Which of 13 crystals of space group P-3m1 has a density of 5.8 g/cm³, within 0.2 g/cm³? We calculated the density for one candidate at a time with MS2 in GPAW 26.7.0. Each candidate's mean atomic mass, already known, is given below.

| candidate | mean atomic mass (u) |
|---|---|
| CsCu3S2 | 65 |
| BaCd2As2 | 102 |
| Ti3CN2 | 31 |
| MgCdTe2 | 98 |
| Pb3Te2Se | 159 |
| Cd3Te2Se | 112 |
| Sn3Te2Se | 115 |
| Hf3CN2 | 96 |
| Zn2Cu3Pd | 71 |
| SiSn | 73 |
| CsLi3S2 | 36 |
| CaCd2As2 | 83 |
| SiGe | 50 |

For crystals of space group P-3m1, earlier results show that a higher mean atomic mass mostly goes with a higher density. The choice of candidate follows this. For CsLi3S2, the first candidate, the density is 1.8 g/cm³. Too low. A higher mean atomic mass should help, so SiSn (73 u) comes next, giving 4.6 g/cm³. The last two results, taken on a straight line, point to a mean atomic mass near 89 u. Next is CaCd2As2, closest at 83 u. It gives 5.8 g/cm³. This crystal matches the target of 5.8 g/cm³, and the search stops.